# Screening the minimum direct gap of crystals of three elements

The search covers 11 crystals of three elements, looking for a minimum direct gap of 2.331 eV with a tolerance of 0.070 eV. Each candidate is calculated separately with r2SCAN+D3(BJ) in VASP 6.6.1. Geometries come from a separate, earlier relaxation with r2SCAN. For all candidates, the mean atomic mass is available beforehand:

| candidate | mean atomic mass (u) |
|---|---|
| Zn2TeSe (P3m1) | 84.3 |
| Be2SeS (I-42d) | 32.3 |
| SnSeS (Imma) | 76.6 |
| Al6As5P (Cm) | 47.3 |
| GaSiP (R3m) | 42.9 |
| Cu2SiSe3 (Cc) | 65.3 |
| Ga6As5P (Cm) | 68.7 |
| In6As5P (Cm) | 91.2 |
| CdHgS2 (Pca2_1) | 94.3 |
| K2SnBr6 (Fm-3m) | 75.1 |
| AlGa2As3 (P3m1) | 65.2 |

Among crystals of three elements, a higher mean atomic mass mostly goes with a smaller minimum direct gap, according to earlier results. The search uses this trend to pick the next candidate. The first candidate is AlGa2As3, with a minimum direct gap of 1.244 eV. The value is too low, which points to a lower mean atomic mass. The next candidate, GaSiP at 42.9 u, gives 1.647 eV. The next candidate, Be2SeS, has a lower mean atomic mass of 32.3 u, chosen because the last result was too low. Its result is 3.279 eV. After three runs, the search stops short of its aim. The accumulated results and the guiding rule place the mean atomic mass of the wanted crystal between 32.3 u and 42.9 u. None of the remaining candidates lies in that interval, and the nearest value obtained was 1.647 eV, for GaSiP.